We want the strain along [010] under uniaxial stress at which ZrS3 (P2_1/m) has a minimum direct gap of 2.53 eV, give or take 0.02 eV. To find it we run HISS+SOC calculations with the unnamed code. The starting point is a set of structures relaxed with r2SCAN+D3(BJ), a different method from the one behind these results. Now, runs can be done at -3, -1.5, 0, +1.5 and +3 %, but not at any other setting.

Our opening run at 0 % yields 2.45 eV. The value falls short, and with only one point we don't know which way to go. A second run at -3 % gives 2.19 eV. A straight line through the last two runs reaches the target at about +0.9 %. The nearest setting we can use is +1.5 %, and it gives 2.53 eV. So we have hit the target of 2.53 eV within the tolerance, and it took three runs in total.